### Identification of a crystal with a specified ionisation energy among films with (110) faces

Among 11 films with (110) faces, the one with an ionisation energy of 5.447 eV, within 0.200 eV, is sought. The ionisation energy is calculated with HSE06@PBE in GPAW 26.7.0 for one candidate at a time. Relaxed structures from PBE served as input for the calculations reported here. The band gap of each candidate, known from earlier calculations, is listed below.

| candidate | crystal structure | film | band gap (eV) |
|---|---|---|---|
| Ga2SbP(110) | – | 9 Å, P at the surface | 0.758 |
| MgSiN2(110) | I-42d | 9.8 Å | 3.858 |
| Li5H2I3(110) | – | 11 Å, H at the surface | 3.491 |
| NaAlAsI(110) | Fmmm | 8.8 Å | 1.257 |
| SnPbTe2(110) | P4/mmm | 16.2 Å | 0.689 |
| CsRbGeF6(110) | F-43m | 12.7 Å | 8.096 |
| SiSe2(110) | I-42d | 8.5 Å | 2.806 |
| SiGe2Sn(110) | I-42d | 4.2 Å, H-capped | 2.431 |
| KNaGeF6(110) | F-43m | 11.7 Å | 7.581 |
| ZnBeSe2(110) | I-42d | 5.8 Å | 3.045 |
| Mg2As2O7(110) | C2/m | 5.2 Å | 5.011 |

Earlier results for films with (110) faces show that those with a larger band gap mostly have a higher ionisation energy. This is used to guide the choice of candidates. As the first candidate, CsRbGeF6(110) is calculated, and its ionisation energy comes out as 9.954 eV. A smaller band gap is sought in the next candidate because the last result lies above the target. This leads to SiSe2(110), with 2.806 eV, which gives 6.828 eV. The last result exceeds the target. A candidate with a smaller band gap is therefore calculated: NaAlAsI(110) (1.257 eV), which yields 4.730 eV. Drawing a straight line through the last two points, the target should sit near a band gap of 1.786 eV. SiGe2Sn(110) is nearest among those left, with 2.431 eV, and comes out at 5.352 eV. The search ends here, since this crystal reaches the target of 5.447 eV within the tolerance after four runs.